**Mean nearest-neighbour distance of SiC (zinc blende) as a function of share of Si replaced by Ge**

This search determines the share of Si replaced by Ge that gives SiC (zinc blende) a mean nearest-neighbour distance of 1.902 Å within 0.005 Å. Each run is an r2SCAN+D3(BJ) calculation in GPAW 26.7.0. The available settings are limited to 0, 25, 50, 75 and 100 %.

The search begins at 0 %, which gives 1.884 Å. Starting from an extreme setting gave a value that is too low. That leaves settings on one side only, and the next run, with 25 %, gives 1.899 Å. This meets the target within the tolerance. The search ends after two runs.